We looked for the pressure that brings the density of BAs (P6_422) to 5.94 g/cm³, with a tolerance of 0.02 g/cm³, using PBEsol in the unnamed code. The runs were limited to -2, -1, 0, 0.3, 0.7, 1.5, 3, 5, 7.5 and 10 GPa, so no other settings were available to us.

We started at 0 GPa and got 5.67 g/cm³.

Since pressure raises the density and our value was too low, it made sense to try 0.7 GPa next. That run gave 5.69 g/cm³.

Drawing a straight line through the last two results puts the target near 9.45 GPa, so we ran the closest available setting, 10 GPa, and got 6.01 g/cm³.

A linear estimate based on the last two runs gives about 7.97 GPa. We ran 7.5 GPa, as close to that as possible, and obtained 5.93 g/cm³.

That is within the tolerance, so the search stops here.